For Mg3CO (Cmme), the pressure is varied until the lattice parameter c comes within 0.0100 Å of 4.9291 Å, with each setting calculated in SIESTA 5.4.2 at the LDA level. Runs are restricted to the settings 0, 4, 8 and 16 GPa.

The search is started at 0 GPa, where 5.0927 Å is found. So far the result is too high. It is known that pressure usually shortens the lattice parameters. The search is therefore moved to 8 GPa, and 4.9226 Å is obtained. This is within the tolerance around the target of 4.9291 Å, and the search is ended after two runs.